Objective: find the biaxial strain in the (001) plane at which the strain normal to the plane of Co3NiC2 (Pm) reaches 2.91 %, within 0.30 %. Method: PBEsol calculations in VASP. Calculations can be carried out for -2.4, -1.2, +1.2 and +2.4 % only, and at no other setting.

The search starts at +1.2 %, which gives -1.45 %. Status: too low. Because a crystal that is stretched in a plane usually gets thinner across it, the search moves to -2.4 %, which yields 3.02 %. This satisfies the tolerance, so no further runs are needed. Total: two runs. Interpolating between the runs places the exact value of 2.91 % near -2.31 %.